**NaCl (rock salt): mean nearest-neighbour distance controlled by share of Cl replaced by H**

At which share of Cl replaced by H does NaCl (rock salt) attain a mean nearest-neighbour distance of 2.4701 Å, to within 0.0400 Å? This was determined from PBEsol calculations performed with VASP. Calculations are available only at the following settings: 0, 25, 50, 75 and 100 %.

At 75 %, the calculation gives 2.5807 Å. The result is too high. Because one run does not reveal the trend, a further calculation at 50 % was carried out, giving 2.6812 Å. Since the last step increased the deviation, we turned to the other side, at 100 %, which gives 2.3955 Å. Between the neighbouring settings 75 % and 100 %, the computed values enclose the target of 2.4701 Å, yet both lie outside the tolerance. The best available result is therefore that of 100 %, 2.3955 Å. On linear interpolation, the target would be reached at approximately 90 %.